Using ABINIT and G0W0@PBE, we search for the pressure at which NaBr (rock salt) reaches a minimum direct gap of 6.888 eV within 0.030 eV. All geometries come from an earlier relaxation with PBEsol. Calculations are available only at the following settings: 0, 2, 4 and 6 GPa.

A first calculation at 0 GPa returns 6.646 eV. Since the opening run sat at an end of the available settings and fell short of the target, the search can move in one direction only. The next candidate is 4 GPa, which yields 7.050 eV.

A straight line through the last two runs reaches the target at about 2.4 GPa. The nearest available setting is 2 GPa, which gives 6.893 eV. This is within the tolerance, so the search ends.